## Which of the films that contain selenium has the required electron affinity

Target: an electron affinity of 2.96 eV, within 0.07 eV. Candidates: 11 films that contain selenium. Method: r2SCAN in VASP, one crystal per run. Earlier calculations give the following values of band gap for the candidates:

```
candidate          crystal structure    film  band gap (eV)
CaSe(001)                  rock salt   8.8 Å           2.74
Mg2Zn2SeS3(11-20)               P3m1   5.9 Å           3.18
CdHgSeS(11-20)                   R3m   6.4 Å           1.42
SnPbTeSe(11-20)                  R3m   6.6 Å           0.65
Mg3Se2S(11-20)                  P3m1   6.2 Å           3.28
BeSe(110)                zinc blende   7.3 Å           3.15
LaCuSeO(100)                  P4/nmm   6.0 Å           1.20
SnPbSe2(11-20)                  R-3m  17.3 Å           0.78
SnSe(110)                  rock salt  12.6 Å           0.74
Pb2SeS(100)                   Pmn2_1   6.4 Å           0.89
SrMgSe2(110)                  P4/mmm   5.9 Å           2.02
```

Earlier results for films that contain selenium show that those with a larger band gap mostly have a smaller electron affinity. We use this to guide the choice of the next candidate.

The calculation for Pb2SeS(100), our first candidate, returns 3.81 eV. Too high. We move to a crystal with a larger band gap, namely SrMgSe2(110) (2.02 eV), which gives 2.92 eV. This is close enough to the target, and the search among the candidates ends here after two runs.